### Tuning the density of TaCrP8 (C2) by biaxial strain in the (001) plane

We look for the biaxial strain in the (001) plane that brings the density of TaCrP8 (C2) to 5.147 g/cm³, to within 0.020 g/cm³, with PBEsol calculations run in SIESTA 5.4.2. Only -2, -1, 0, +1 and +2 % are available as settings for the runs.

The run at 0 % comes first and returns 5.029 g/cm³. The value so far is too low. Since stretching a crystal usually lowers its density, the next setting is -1 %, which gives 5.112 g/cm³. The target is still not reached after a step in the right direction, so the next run is at -2 %: 5.195 g/cm³. Between the neighbouring settings -2 % and -1 % the result passes 5.147 g/cm³, yet both miss the tolerance. The nearer is -1 % at 5.112 g/cm³, and interpolating between them gives roughly -1.4 %.